Finding a crystal with a chosen density of states near the Fermi level among crystals that contain ruthenium

Which of 13 crystals that contain ruthenium has a density of states near the Fermi level of 1.01 states/eV per atom, within 0.03 states/eV per atom? The density of states near the Fermi level is calculated with PBE in the unnamed plane-wave code, one candidate at a time.

The table below lists the mean nearest-neighbour distance for each candidate, taken from earlier calculations.

\begin{tabular}{lr}
\hline
candidate & mean nearest-neighbour distance (Å) \\
\hline
RuSi2 (fluorite) & 2.46 \\
Mn2Ru3 (Immm) & 2.61 \\
BaSrRu2O6 (I-42m) & 2.14 \\
RuW (P4/mmm) & 2.75 \\
MgRuBiP (R3m) & 2.56 \\
Co3RuSi4 (R3) & 2.32 \\
Pt3Ru5 (Pmm2) & 2.69 \\
NiPdRu2Si2 (P-6m2) & 2.43 \\
NiRu3 (P-6m2) & 2.60 \\
TaZn2Ru (Heusler) & 2.67 \\
TiPdRu2Si2 (P-6m2) & 2.52 \\
MnCoRu2 (Imm2) & 2.47 \\
CoPdRuSi6 (P3m1) & 2.37 \\
\hline
\end{tabular}

For crystals that contain ruthenium, earlier results suggest that the density of states near the Fermi level tends to be higher when the mean nearest-neighbour distance is larger. We let this guide the search.

1. A calculation for CoPdRuSi6 comes first and yields 0.33 states/eV per atom.
2. The result is below the target. The next candidate should have a larger mean nearest-neighbour distance, so we take RuW (2.75 Å) and obtain 1.01 states/eV per atom.

We have found the crystal we were looking for, which ends the search.